**Determination of the biaxial strain in the (100) plane at which ZnCdO2 (P-4m2) attains a specified density**

A value of the biaxial strain in the (100) plane is sought for which ZnCdO2 (P-4m2) has a density of 5.928 g/cm³, within 0.006 g/cm³. The density is calculated with PBE using VASP. The available settings are restricted to -1, -0.5, 0, +0.5 and +1 %.

A first calculation is made at 0 %, with the result 5.981 g/cm³. So far the value is too high. It is known that stretching a crystal usually lowers its density, and the search is therefore moved to +1 %, where 5.924 g/cm³ results. The result agrees with the target, 5.928 g/cm³, to within the tolerance. The search is therefore stopped.